The search covers 9 point defects in crystals that contain rhenium. Its aim is a substitution energy of 1.08 eV, within 0.20 eV. Each step is one calculation with PET-MAD-S 1.6 in UPET.

The following table shows the distance to the site's neighbours for each candidate. The values come from earlier calculations.

```
candidate	crystal structure	defect	mean distance to neighbours (Å)
ReMoO6	P4mm	Nb-doped, cell of 32 atoms	1.98
NbReSi	P-62m	Al-doped, cell of 27 atoms	2.48
ReWO6	Fm-3m	V-doped, cell of 32 atoms	1.89
ReO3	P6_322	Nb-doped, +1.5% biaxial strain in the (0001) plane, cell of 24 atoms	1.97
CsGaRe2O6	P4/mmm	Nb-doped, cell of 30 atoms	2.05
ReMoTe2S2	Imm2	Cl-doped, cell of 24 atoms	2.41
Re3MoO12	Pmmm	Ta-doped, cell of 32 atoms	1.95
Be4GaRe	F-43m	Zn-doped, cell of 24 atoms	2.59
Al6Re	Cmcm	Sn-doped, cell of 28 atoms	2.92
```

This search draws on earlier results for point defects in crystals that contain rhenium. In those, the substitution energy was mostly higher when the distance to the site's neighbours was larger. The next candidate is chosen accordingly.

1. Candidate one is Zn-doped Be4GaRe. The calculated value is 0.64 eV.
2. A result that is too low calls for a larger distance to the site's neighbours. The candidate Sn-doped Al6Re has 2.92 Å. It yields 1.00 eV.

This result meets the target of 1.08 eV. The search ends with this crystal.